At what biaxial strain in the (0001) plane does VC (WC type) have a minimum optical phonon frequency of 515 cm⁻¹, within 5 cm⁻¹? Calculations with r2SCAN in VASP answer this. Of all possible settings, only -2, -1, 0, +1 and +2 % are covered by calculations.

Starting at 0 % yields 468 cm⁻¹. This is too low. A single run does not show which way to go, so a second run is made at +1 %. It gives 444 cm⁻¹.

A straight line through the last two runs reaches the target at about -2.0 %. The nearest available setting is -2 %, which gives 515 cm⁻¹. The search is complete after three runs, since the result lies within the tolerance.

Listed in order of execution, the runs are as follows.

| strain (%) | min. optical phonon at Γ (cm⁻¹) |
|---|---|
| 0 | 468 |
| 1 | 444 |
| -2 | 515 |